Which of the crystals with the Heusler structure reaches a given shear modulus

Among 11 crystals with the Heusler structure, we look for one with a shear modulus of 15.8 GPa within 3.0 GPa, calculating the shear modulus with PET-OMat-S in UPET 0.3.1 for one candidate at a time.

The table below collects the mean nearest-neighbour distance of every candidate from earlier calculations.

| candidate | mean nearest-neighbour distance (Å) |
|---|---|
| TmInFe2 | 2.8173 |
| Al2NiRu | 2.5505 |
| KNa2Sb | 3.3819 |
| VCo2Pb | 2.6566 |
| Ga2CoCu | 2.5520 |
| MgInAg2 | 2.9238 |
| MnRh2Si | 2.5877 |
| FeCo2Sn | 2.5929 |
| NbAlRu2 | 2.6834 |
| Ti2AlMo | 2.7508 |
| Li2InPb | 3.0107 |

Earlier results for crystals with the Heusler structure show that those with a larger mean nearest-neighbour distance mostly have a lower shear modulus. This guides the choice of candidates.

We calculate MnRh2Si first and obtain 26.7 GPa. We continue with NbAlRu2, whose mean nearest-neighbour distance is larger at 2.6834 Å, because the last result is too high. This yields 113.4 GPa. The result for NbAlRu2 moves away from the target, against the rule of thumb, so the mean nearest-neighbour distance does not decide the matter on its own. Since the result is too high, the next candidate has a larger mean nearest-neighbour distance. We choose KNa2Sb (3.3819 Å) and obtain 11.1 GPa. This is too low, so we turn to a crystal with a smaller mean nearest-neighbour distance: Li2InPb, with 3.0107 Å, which gives 14.8 GPa. The result for Li2InPb, 14.8 GPa, satisfies the target of 15.8 GPa, so the search stops after four runs.